## Films with (10-10) faces screened by ionisation energy

Aim: to find which of 10 films with (10-10) faces has an ionisation energy of 5.841 eV, within 0.040 eV. The ionisation energy is calculated with LDA in PySCF 2.15.1, one candidate at a time. The crystal structures had been relaxed beforehand with PBEsol.

Values of band gap from earlier calculations are given for all candidates in the table below.

| candidate | crystal structure | film | band gap (eV) |
|---|---|---|---|
| Ca2HN(10-10) | P-3m1 | 9.0 Å | 1.4 |
| CdS(10-10) | NiAs type | 9.9 Å | 0.6 |
| LiBr(10-10) | wurtzite | 7.2 Å | 4.8 |
| ZnSe(10-10) | wurtzite | 3.4 Å | 2.3 |
| Sn3Se2S(10-10) | P-3m1 | 7.2 Å | 0.6 |
| AlSb(10-10) | wurtzite | 11.3 Å | 1.0 |
| Sn3Te2S(10-10) | P-3m1 | 7.5 Å | 0.4 |
| HgS(10-10) | P3_221 | 11.9 Å | 1.4 |
| GaN(10-10) | wurtzite | 5.5 Å | 1.9 |
| CdTe(10-10) | wurtzite | 4.0 Å | 1.9 |

The choice is guided by earlier results for films with (10-10) faces: in most of them, a larger band gap is accompanied by a higher ionisation energy.

Candidate 1: CdTe(10-10). Result: 5.271 eV.

Since the value lies below the target, ZnSe(10-10) is chosen for its larger band gap of 2.3 eV. Its result is 5.814 eV.

This is the crystal that was sought, and the search ends.